Aim: find the share of Ge replaced by Sn at which GeSeS (Pc) has a lattice parameter c of 6.13 Å (tolerance 0.02 Å). Method: r2SCAN+D3(BJ), run in VASP. The available settings are 0, 25, 50, 75 and 100 %. No runs are possible between or beyond them.

Starting at 50 % gives 6.29 Å.
Too high so far, and one run does not show which way to move. Second run at 75 %: 6.37 Å.
Reversed direction after a step the wrong way. The run at 0 % gives 6.14 Å.
Inside the tolerance, so search finished. Total: three runs.